At which pressure does the minimum direct gap of LiLaTi2O6 (I-42m) reach 4.39 eV, within 0.01 eV? Calculations with PBEsol0 in VASP 6.6.1 answer this. Before these calculations, all structures had been relaxed with r2SCAN. Calculations are available only at 0, 3, 6 and 9 GPa.

A first run at 0 GPa yields 4.28 eV. Too low at the end of the range: the first run leaves only one side to search. Running 6 GPa next gives 4.39 eV. That lies close enough to the target of 4.39 eV, and the search stops here.